**Finding the biaxial strain in the (001) plane that gives ZrSi2O6 (C222) the wanted band gap**

Goal: find the biaxial strain in the (001) plane at which ZrSi2O6 (C222) has a band gap of 5.018 eV, give or take 0.009 eV. Method: PBE in VASP. For this check, the available settings are 0, +1.2, +2.4 and +3.6 %, so the answer has to come from one of those.

The first calculation, at 0 %, gives 5.047 eV. The value from the first run is too high, and that run used the end setting of the range. So the only settings worth trying are on the opposite side. With +2.4 % the result is 4.967 eV.

The last two runs, joined by a straight line, hit the target at roughly +0.9 %. +1.2 % is the nearest setting I can use, and it gives 5.023 eV. Close enough to the target of 5.018 eV. Done after three runs.

For reference, these are all the runs from this search, in the order they were carried out.

| strain (%) | band gap (eV) |
|---|---|
| 0 | 5.047 |
| 2.4 | 4.967 |
| 1.2 | 5.023 |